# Finding the share of Pt replaced by Pd at which Pt4Si3Ge (Pm) reaches a target transverse speed of sound

At which share of Pt replaced by Pd does the transverse speed of sound of Pt4Si3Ge (Pm) come to 2.58 km/s, within 0.03 km/s? This is determined with PET-MAD-S 1.6 in UPET 0.3.1. Calculations are available only at 25, 50, 75 and 100 %.

The calculation at 75 % comes first and gives 2.67 km/s.

Too high, but with one run the direction is unknown. A second run at 25 % gives 2.22 km/s.

Since the target falls between the results at 25 % and 75 %, we run at 50 %, which lies between them, and obtain 2.57 km/s.

This meets the target within tolerance, which ends the search.